Finding the biaxial strain in the (110) plane that gives TlClO4 (F-43m) a target minimum direct gap

Using HSE06@PBE in GPAW, we looked for the biaxial strain in the (110) plane at which the minimum direct gap of TlClO4 (F-43m) equals 6.18 eV to within 0.01 eV. Structure relaxation was done separately with PBE before the calculations shown here. Because runs can only be done at 0, +0.75, +1.5 and +2.25 %, the question has to be settled at one of these settings.

Starting from 0 %, the result is 6.23 eV.

Since the extreme setting we began with gave a value that was too high, the search could only proceed in one direction. Running +0.75 % next gave 6.21 eV.

The change was in the right direction but not large enough, so the next run at +1.5 % goes further and gives 6.18 eV.

At +1.5 % we obtain 6.18 eV, close enough to 6.18 eV, and the search stops after three runs.